Finding a crystal with a given work function among films that contain aluminium

Take 10 films that contain aluminium. We look for a work function of 4.22 eV, with a tolerance of 0.02 eV. We calculate one crystal after another with PBEsol in VASP. We start from what earlier calculations give us. That is the mean nearest-neighbour distance of every candidate, listed below.

| candidate | crystal structure | film | mean nearest-neighbour distance (Å) |
|---|---|---|---|
| LuAl3(0001) | P6_3/mmc | 4.6 Å | 2.753 |
| Ti2AlRu(110) | P4/mmm | 6.6 Å | 2.611 |
| Mg2Al3CdCu2(001) | – | 14 Å, Cd at the surface | 2.558 |
| Al2Ni(100) | – | 13 Å, Al at the surface | 2.485 |
| Al6Ag(11-20) | R-3 | 7.5 Å | 2.751 |
| GaAlN2(11-20) | R-3m | 7.3 Å | 1.980 |
| AlCuAg(11-20) | P3m1 | 5.6 Å | 2.495 |
| Al2Pt(111) | antifluorite | 17.0 Å | 2.526 |
| AlFe2B2(100) | Cmmm | 4.3 Å | 1.978 |
| Al6CoNiRu(11-20) | P3m1 | 4.0 Å | 2.347 |

Among films that contain aluminium, earlier results link the two properties. A larger mean nearest-neighbour distance mostly comes with a smaller work function. That guides the next choice. The search begins with Al6CoNiRu(11-20). Its work function is 4.36 eV. Above target. We go to Al2Ni(100), with its larger mean nearest-neighbour distance of 2.485 Å, and get 4.46 eV. With Al2Ni(100), we got further from the target. The rule of thumb did not hold here. The mean nearest-neighbour distance clearly is not the whole story. Since the result is too high, the next candidate has a larger mean nearest-neighbour distance. It is Al6Ag(11-20), whose mean nearest-neighbour distance is 2.751 Å. The calculation gives 4.20 eV. That is close enough to the target. This crystal is the one, and it took three runs to find.